# Target bulk modulus among crystals that contain boron

This section searches 11 crystals that contain boron for a bulk modulus of 52 GPa ± 7 GPa. Calculations use PET-OMat-S in UPET, one candidate at a time.

Table: formation energy per candidate, from earlier calculations.

```
candidate   structure  formation energy (eV/atom)
B4Sb2AsP           Pm                       0.152
AlInB2N4         P3m1                      -0.385
CoNi2PtB2        Fmm2                      -0.183
InBSb2          P-4m2                       0.373
TiTaVB3          Imm2                      -0.481
GaBP2             R3m                      -0.154
Ta2B             Pbcn                      -0.324
Al2B3Sb5          R3m                       0.336
Al3GaB2As6         Cm                      -0.151
In2BSb2As        P3m1                       0.197
B2PN            P-4m2                      -0.316
```

Among crystals that contain boron, a higher formation energy has mostly gone with a lower bulk modulus in earlier results, and the search uses this.

B2PN is calculated first. Result: 225 GPa.

Since the value is above the target, Al2B3Sb5 is chosen for its higher formation energy (0.336 eV/atom). Result: 66 GPa.

Above target. A candidate with a higher formation energy is taken: InBSb2, formation energy = 0.373 eV/atom, giving 55 GPa.

This crystal is the one that was looked for.